Setting the mean nearest-neighbour distance of Cu2AuAsS4 (P-42m) by variation of share of S replaced by Se

This entry records a search for the share of S replaced by Se at which Cu2AuAsS4 (P-42m) has a mean nearest-neighbour distance of 2.414 Å, to within 0.020 Å. All runs use PBE in Quantum ESPRESSO. The accessible settings are limited to 0, 25, 50, 75 and 100 %, and the answer is therefore confined to these values.

The first run, at 75 %, gave 2.370 Å.

As the value is too low and the direction is not yet known, a second point was calculated at 50 %. The result was 2.360 Å.

The direction taken was wrong. The next calculation, at 100 % on the other side, gave 2.453 Å.

The target of 2.414 Å is bracketed by the results for 75 % and 100 %, which are neighbours among the available settings. Both miss the tolerance, so no setting is accepted. The result for 100 % is the closest, at 2.453 Å. By linear interpolation the target would be reached at about 88 %.